For TiNbCu3 (I4mm), the pressure is adjusted until the calculated density lies within 0.01 g/cm³ of 8.20 g/cm³. All runs use PBEsol in VASP. The set of permitted settings is restricted to 0, 1.5, 3 and 4.5 GPa.

Starting at 4.5 GPa, the result is 8.27 g/cm³.
The current result is too high, and pressure raises the density. The search therefore moves to 1.5 GPa. Result: 8.13 g/cm³.
A straight line through the last two runs reaches the target at about 3.0 GPa. The nearest available setting is 3 GPa, which gives 8.20 g/cm³.
The tolerance is met, and no further runs are needed. The search took three runs.

All runs described above are listed below in the order in which they were made.

| pressure (GPa) | density (g/cm³) |
|---|---|
| 4.5 | 8.27 |
| 1.5 | 8.13 |
| 3 | 8.20 |